Which of 13 crystals of three elements has a formation energy of -2.14 eV/atom, within 0.09 eV/atom? The formation energy is calculated for one candidate at a time, with PBEsol in VASP. For each candidate, the mean nearest-neighbour distance had already been calculated. These values are collected in the table below.

| candidate | mean nearest-neighbour distance (Å) |
|---|---|
| Mn2TlS2 (I4/mmm) | 2.409 |
| TaW3C2 (P6_3/mmc) | 2.255 |
| CrBiO3 (R3c) | 2.048 |
| ZnAl6In3 (P1) | 2.746 |
| ScPO4 (I-4) | 1.606 |
| Al2CuPt (P2_1) | 2.527 |
| InSnTe2 (P4/mmm) | 3.109 |
| GaAlN2 (F-43m) | 1.908 |
| VGaO4 (C2/m) | 1.779 |
| ZrTi3Si4 (Pmm2) | 2.601 |
| TiAlAg6 (Pmm2) | 2.788 |
| CeCuSb2 (P4/nmm) | 2.885 |
| La2In8Ir (P4/mmm) | 3.049 |

For crystals of three elements, earlier results indicate that the mean nearest-neighbour distance and the formation energy mostly rise together. Candidates were therefore chosen on this basis.

The search begins with TaW3C2, which gives 0.12 eV/atom.

Since the value is too high, a candidate with a smaller mean nearest-neighbour distance is chosen. ScPO4 (1.606 Å) gives -2.91 eV/atom.

The straight line through the two latest results indicates a mean nearest-neighbour distance of about 1.771 Å. Among those left, VGaO4, at 1.779 Å, is nearest. It yields -2.19 eV/atom.

The target -2.14 eV/atom is thereby met, so this crystal was taken as the one looked for.